## Finding the pressure that gives Y2C (R-3m) a chosen lattice parameter c

We want the pressure at which Y2C (R-3m) has a lattice parameter c of 17.709 Å, with a tolerance of 0.030 Å. Each run is a PW91 calculation in VASP. The available settings are 0, 1.5, 3, 4.5 and 6 GPa. Values between them cannot be run.

The first setting tried is 0 GPa, which gives 18.398 Å. The next run uses 3 GPa and gives 18.008 Å. This choice follows from two facts: the value so far is too high, and pressure usually shortens the lattice parameters. A straight line through the last two runs reaches the target at about 5.3 GPa. The nearest available setting is 6 GPa, and it gives 17.700 Å. The value is close enough to the target of 17.709 Å, so no further run is needed.

Here are all the runs from the steps above, in the order in which they were made.

```
pressure (GPa)   c (Å)
0               18.398
3               18.008
6               17.700
```